## Finding the biaxial strain in the (001) plane that gives YScAl2N4 (Pmm2) a target minimum direct gap

The target is a minimum direct gap of 0.455 eV for YScAl2N4 (Pmm2), within 0.020 eV. We calculate with LDA in SIESTA 5.4.2 to locate the biaxial strain in the (001) plane that gives it. The crystal structures stem from an earlier PBE relaxation. Runs are available at -3, -2, -1 and 0 % and at no other setting.

The search begins at 0 %, which gives 0.822 eV. With the first run at an end setting already too high, the search continues in the one direction left open. It tries −1 % and obtains 0.711 eV.

A straight line through the last two runs reaches the target at about −3.3 %. The nearest available setting, −3 %, gives 0.463 eV. This falls inside the tolerance, and no further run is needed.